# On the pressure required for a given change in volume per atom of Lu3YNi4Sb4 (P-43m)

The aim is to find the pressure at which the change in volume per atom of Lu3YNi4Sb4 (P-43m) equals −4.80 %, within a tolerance of 0.30 %. The calculations use MACE-MPA-0 in MACE. The set of settings at which calculations were possible is limited to 3, 6, 9 and 12 GPa.

At 9 GPa, the initial run yields −6.92 %. As the value is too low and the direction of change is not yet known, a further calculation is performed at 3 GPa. It gives −2.65 %. A straight line through the preceding two runs meets the target at approximately 6.0 GPa. Since 6 GPa is the nearest setting available, the calculation is made there, giving −4.92 %. With this result inside the tolerance, the search is complete after three runs.